Suppose we want the minimum direct gap of LaLuMgO4 (I4mm) to be 3.014 eV, give or take 0.005 eV. What pressure is needed? Calculations with PBE, using FLEUR, will tell us. Before these calculations, the crystal structures were relaxed with a different method, r2SCAN. Runs are possible at 0, 3, 6, 9 and 12 GPa, and at no other settings in between or beyond these.

We begin at 0 GPa, which gives 3.022 eV. Our first run sat at one end of the range of settings, and the value it gave was too high. The only way forward is towards the other end, so we try 6 GPa next and obtain 2.973 eV. With the target bracketed by 0 GPa and 6 GPa, the next setting is 3 GPa, which gives 2.999 eV. No setting meets the tolerance. The target of 3.014 eV falls between the results for 0 GPa and 3 GPa, which are next to each other in the list of settings. Of these, 0 GPa comes closest, giving 3.022 eV. Drawing a straight line between the two results suggests the target would be reached at roughly 1.0 GPa.